Screening niobium-doped crystals that contain nitrogen for a target change in volume per atom

Calculations with r2SCAN in the unnamed code are run on one candidate at a time to find which of 12 niobium-doped crystals that contain nitrogen has a change in volume per atom of 1.6 %, within 0.1 %. Below is the distance to the site's neighbours of each candidate, taken from earlier calculations.

```json
[
  {"candidate": "SiN2", "crystal structure": "Pa-3", "defect": "Nb-doped, cell of 48 atoms", "mean distance to neighbours (Å)": 2.0797},
  {"candidate": "InN", "crystal structure": "wurtzite", "defect": "Nb-doped, cell of 36 atoms", "mean distance to neighbours (Å)": 1.9714},
  {"candidate": "HfN", "crystal structure": "rock salt", "defect": "Nb-doped, cell of 54 atoms", "mean distance to neighbours (Å)": 2.3134},
  {"candidate": "HfTi5N6", "crystal structure": "C2/m", "defect": "Nb-doped, cell of 36 atoms", "mean distance to neighbours (Å)": 2.2039},
  {"candidate": "ZrHf3Mo2N6", "crystal structure": "R3", "defect": "Nb-doped, cell of 48 atoms", "mean distance to neighbours (Å)": 2.2804},
  {"candidate": "WN", "crystal structure": "WC type", "defect": "Nb-doped, cell of 36 atoms", "mean distance to neighbours (Å)": 2.2108},
  {"candidate": "Hf2InN", "crystal structure": "P6_3/mmc", "defect": "Nb-doped, cell of 32 atoms", "mean distance to neighbours (Å)": 2.2592},
  {"candidate": "WMoN2", "crystal structure": "P-3m1", "defect": "Nb-doped, cell of 36 atoms", "mean distance to neighbours (Å)": 2.1862},
  {"candidate": "Si2N2O", "crystal structure": "Cmc2_1", "defect": "Nb-doped, cell of 40 atoms", "mean distance to neighbours (Å)": 1.9622},
  {"candidate": "Zr5C3N2", "crystal structure": "R-3m", "defect": "Nb-doped, cell of 30 atoms", "mean distance to neighbours (Å)": 2.2837},
  {"candidate": "VWN2", "crystal structure": "Imm2", "defect": "Nb-doped, cell of 32 atoms", "mean distance to neighbours (Å)": 2.1767},
  {"candidate": "Ti2AlN", "crystal structure": "P6_3/mmc", "defect": "Nb-doped, cell of 32 atoms", "mean distance to neighbours (Å)": 2.1563}
]
```

Earlier results for niobium-doped crystals that contain nitrogen show that those with a larger distance to the site's neighbours mostly have a smaller change in volume per atom, which guides the choice.

The search starts with Nb-doped ZrHf3Mo2N6, which gives -0.3 %. Too low, so the search moves to a smaller distance to the site's neighbours and takes Nb-doped SiN2, with 2.0797 Å. The result is 3.1 %. Drawing a straight line through the last two points gives a distance to the site's neighbours of roughly 2.1682 Å. Nearest among the rest is Nb-doped VWN2 (2.1767 Å), yielding 1.6 %. The result is close enough to the target, and the search among crystals stops here.